## Biaxial strain in the (100) plane needed to reach a target density in InCu7O4 (C2/m)

For InCu7O4 (C2/m), the question is which biaxial strain in the (100) plane gives a density of 6.04 g/cm³, within 0.01 g/cm³. Calculations with MACE-MPA-0, run in MACE 0.3.16, are used to answer it. For this question, results exist at -3, -2, -1 and 0 % only.

Run one is made at 0 %. It gives 5.98 g/cm³. Because stretching a crystal usually lowers its density, a result that is too low tells us which side to search on. The next run uses -1 % and gives 6.01 g/cm³. Drawing a straight line through the last two points gives about -2.0 % for the target. The nearest setting we can use is -2 %. It gives 6.04 g/cm³. The value is within the tolerance, which completes the search after three runs.